The aim here is to find the biaxial strain in the (0001) plane at which the volume per atom of CdTe (wurtzite) comes to 35.22 Å³, within 0.06 Å³. Each step is a Stillinger-Weber calculation run in LAMMPS. Since calculations could be done at -0.8, 0, +0.8 and +1.6 % only, the question must be answered among these values.

A first calculation at 0 % yields 34.43 Å³.

+0.8 % is the next choice: the value is too low, and stretching a crystal usually gives it more volume. It yields 34.82 Å³.

The linear estimate from the last two runs is about +1.62 %. The nearest setting we can use is +1.6 %, giving 35.19 Å³.

The result is therefore acceptable and no further runs are needed.